The biaxial strain in the (0001) plane is varied until the calculated mean nearest-neighbour distance of ZrTi2Ta2VC6 (P3m1) comes within 0.0020 Å of 2.1609 Å. All runs use PET-OMAD-S in UPET 0.3.1. The setting can take only the values -3, -2, -1 and 0 %, and no others are available for calculation.

A first calculation at 0 % gives a value of 2.1717 Å.

At this stage the result was too high. It is known that stretching a crystal usually moves its atoms apart. Accordingly, the search moved to -2 %, where the calculated value was 2.1511 Å.

A straight line through the last two runs reaches the target at about -1.0 %. The nearest available setting, -1 %, gives 2.1613 Å.

This satisfies the tolerance. In total the search comprised three runs.